Among 11 crystals that contain carbon, a crystal is sought whose band gap is 0.46 eV, within 0.10 eV. Each candidate is calculated in turn with HSE06, using the unnamed plane-wave code. The structures used were those relaxed previously with PBEsol, a separate method. The table below gives the known mean atomic mass of every candidate.

```
candidate          mean atomic mass (u)
SiGeSnCO8 (Imm2)                   30.0
TiC (zinc blende)                  29.9
SnC (wurtzite)                     65.4
Cu2SeC2SN2 (Pm)                    36.3
Li2SeC2SN2 (Pm)                    22.1
Lu4TeSeC2 (R3m)                   116.3
SiC (P3m1)                         20.0
In2CS (P3m1)                       68.4
Si4GeC (P-1)                       32.8
Fe4Co4CN (P4/mmm)                  48.5
ZrSn3C4 (P-43m)                    61.9
```

Among crystals that contain carbon, a higher mean atomic mass has in earlier results mostly gone with a smaller band gap. The search makes use of this. The calculation for SiGeSnCO8, the first candidate, gives a band gap of 3.87 eV. Since the result is too high, In2CS is chosen next for its higher mean atomic mass of 68.4 u. The result is 0.47 eV. This matches the target of 0.46 eV within the tolerance, so the search is complete.